## Search over pressure for a chosen Fermi velocity in HgTe (rock salt)

This section records a search for the pressure that brings the Fermi velocity of HgTe (rock salt) to 8.90 ×10⁵ m/s, with a tolerance of 0.04 ×10⁵ m/s. All runs use PBEsol in FLEUR MaX-R8.1. Before these calculations, the crystal structures were relaxed with r2SCAN. Calculations are available only at the following settings: 0, 1, 2, 3 and 4 GPa.

The first setting tried is 0 GPa, and the value there is 8.06 ×10⁵ m/s. With the first value too low at an end of the available range, all remaining settings lie on one side of it. Next comes 2 GPa, at which the result is 8.51 ×10⁵ m/s.

A linear estimate based on the last two runs gives about 3.7 GPa. Taking the nearest available setting, 4 GPa, the result is 8.91 ×10⁵ m/s. As this falls within the tolerance, the search is complete.